# Steering NbVN2 (P-6m2) towards a target density through the biaxial strain in the (11-20) plane

Our target is a density of 7.339 g/cm³ for NbVN2 (P-6m2), within 0.020 g/cm³, and the setting to vary is the biaxial strain in the (11-20) plane. Each run is a PBE calculation in VASP 6.6.1. Any answer has to come from a short list, since runs are available at 0, +1, +2 and +3 % and nowhere in between.

The first run, at +2 %, gives 7.141 g/cm³. So far the value is too low. Since stretching a crystal usually lowers its density, the next setting to try is +1 %, which gives 7.242 g/cm³. On a straight line through the last two points, the target falls at about 0.0 %. The closest setting we can use is 0 %, and it yields 7.343 g/cm³. That lies within the tolerance, and no further runs are needed.